A target ionisation energy in films that contain antimony

Which of these 13 films that contain antimony has an ionisation energy of 4.437 eV, within 0.200 eV? We'll check them one by one, using HSE06@PBE in GPAW. Structures first, then these numbers. The structures were relaxed with PBEsol. We already know the band gap of each candidate from earlier calculations. Here they are.

```
candidate	crystal structure	film	band gap (eV)
Al6SbAsP4(010)	Cm	17.9 Å	1.214
AlGa2SbP2(11-20)	–	8 Å, Sb at the surface	1.466
AlGa2Sb3(110)	C222_1	11.6 Å	0.861
NaSb(001)	P2_1/c	5.5 Å	1.690
SrCdSbF(100)	P4/nmm	6.6 Å	0.610
Ga3Sb2P(10-10)	–	11 Å, P at the surface	0.916
CaSb2O6(11-20)	P-31m	7.9 Å	3.433
Al3Ga2Sb5(100)	C2	19.4 Å	0.918
Ga4Sb2AsP(010)	Cm	8.3 Å	1.361
Al2Ga4SbAsP4(11-20)	–	8 Å, As at the surface	1.582
ZnSb2O6(001)	P4_2/mnm	18.7 Å	2.447
NaSbTeSe(11-20)	R3m	6.3 Å	1.091
SrBiSbO6(11-20)	P312	10.9 Å	2.767
```

In films that contain antimony, earlier results link the two. A larger band gap mostly means a higher ionisation energy. We let that steer the choice. The first run is Al6SbAsP4(010), and it gives 5.462 eV. That's above the target. We go for a smaller band gap: SrCdSbF(100), with 0.610 eV. Result: 3.400 eV. Put a straight line through the last two results. It puts the target at a band gap of about 0.914 eV. Of those left, Ga3Sb2P(10-10) comes closest, at 0.916 eV. It gives 5.167 eV. From the last two points, a straight line gives a band gap of roughly 0.790 eV. AlGa2Sb3(110) is closest among the rest, at 0.861 eV. We get 4.753 eV. Here is where the search stands after four runs. Going by the results and the rule that guided us, the crystal we want should have a band gap between 0.610 eV and 0.861 eV. No candidate left to try sits in that window. The closest result was for AlGa2Sb3(110), with 4.753 eV.